The task is to find the share of S replaced by Se at which the volume per atom of NbS (WC type) reaches 15.7 Å³, within 0.1 Å³. We answer this with PET-OMAD-S calculations in UPET 0.3.1. You can pick from 0, 25, 50, 75 and 100 %, and no other settings are possible for the runs.

Our starting point is 75 %, with a result of 16.7 Å³. Too high so far. To see which way the value moves, we try 50 % and get 16.2 Å³. Fitting a straight line to the last two points gives about 25 %. The closest setting we can use is 25 %, with a result of 15.7 Å³. This is within the tolerance of the target, so the search stops here.